Among 10 crystals of space group P2/m, the search looks for a maximum atomic spin moment of 0.9 μB, allowing 0.1 μB. Each candidate is calculated separately with LAK in VASP 6.6.1. The structures used here come from a prior relaxation with PBEsol.

Earlier calculations give the density of states near the Fermi level of each candidate:

| candidate | DOS within 0.2 eV of the Fermi level (states/eV per atom) |
|---|---|
| MnCoAs4 | 0.3 |
| CoNiRu2 | 0.8 |
| CoNi2Cu | 0.7 |
| MnReS4 | 0.3 |
| MnWB8 | 0.1 |
| MnCrB8 | 0.1 |
| CoNi2Pt | 0.5 |
| Fe4Ni5Pt | 0.5 |
| FeNi2Pt | 0.6 |
| MnFe3Ni4 | 0.5 |

The search is guided by earlier results for crystals of space group P2/m, in which a higher density of states near the Fermi level mostly came with a larger maximum atomic spin moment.

Run 1: MnCoAs4, with a maximum atomic spin moment of 2.1 μB.

The value is too high. The candidate MnWB8 has a lower density of states near the Fermi level, 0.1 states/eV per atom, and its result is 0.9 μB.

With this result inside the tolerance, the crystal is identified and the search is complete after two runs.